**Locating the share of In replaced by Al that gives In2O3 (R-3c) a chosen lattice parameter c**

This brief seeks the share of In replaced by Al that brings the lattice parameter c of In2O3 (R-3c) to 14.18 Å within 0.08 Å, using PBE in Quantum ESPRESSO. Runs can be performed only at 0, 25, 50, 75 and 100 %.

Starting at 0 % gives 14.72 Å. Too high at the first, end-of-range setting. That leaves settings on one side only. The next, 25 %, gives 14.23 Å. This is within the tolerance, so the search ends.